**Screening crystals of two elements for a given density**

Among 8 crystals of two elements, one is sought whose density equals 3.525 g/cm³ to within 0.200 g/cm³. Calculations with HSE06 in VASP are made for a single candidate at a time. The table below lists the known mean atomic mass of each candidate.

```
candidate             mean atomic mass (u)
BeTe (zinc blende)                    68.3
SrPb3 (Cu3Au type)                   177.3
TiAl3 (Cu3Au type)                    32.2
AlAs (NiAs type)                      51.0
PdTe (NiAs type)                     117.0
CdS (P6_3mc)                          72.2
Pd2Si (antifluorite)                  80.3
Au3Rh (Cu3Au type)                   173.5
```

In earlier work on crystals of two elements, those with a higher mean atomic mass were mostly found to have a higher density. Candidates are picked with this in mind. A first calculation, for Au3Rh, returns 17.447 g/cm³. The result lies above the target. The next choice, TiAl3, has a lower mean atomic mass of 32.2 u and gives 3.459 g/cm³. With this the search is complete after two runs: this is the crystal required.